The exercise asked at which strain along [110] under uniaxial stress the mean nearest-neighbour distance of Zn2CuAg (P4/mmm) reached 2.615 Å, within 0.001 Å. Calculations with PBE in VASP 6.6.1 were used to answer it. Runs could be carried out only at 0, +1.5, +3 and +4.5 %, so the search was restricted to these settings.

The first run, at +4.5 %, gave 2.610 Å.

With the first run at the end of the available range and its result too low, every remaining candidate lay on one side. We took +3 % next and obtained 2.615 Å.

This fell within the tolerance, so the search was complete after two runs.